## Matching the volume per atom of Mo2Te2SeS (P3m1) to a target through the biaxial strain in the (0001) plane

Using GPAW and PBE+D3(BJ), we sought the biaxial strain in the (0001) plane at which the volume per atom of Mo2Te2SeS (P3m1) comes to 20.486 Å³, with a tolerance of 0.050 Å³. The possible settings are -1.5, -0.75, 0, +0.75 and +1.5 %, and no others.

At +1.5 %, the starting value is 21.476 Å³. So far the result is too high, and stretching a crystal usually gives it more volume. The search therefore moves to +0.75 %, with 21.225 Å³. A straight line through the last two runs reaches the target near −1.46 %. The nearest available setting, −1.5 %, gives 20.478 Å³. This lies close enough to the target of 20.486 Å³, and the search is complete after three runs.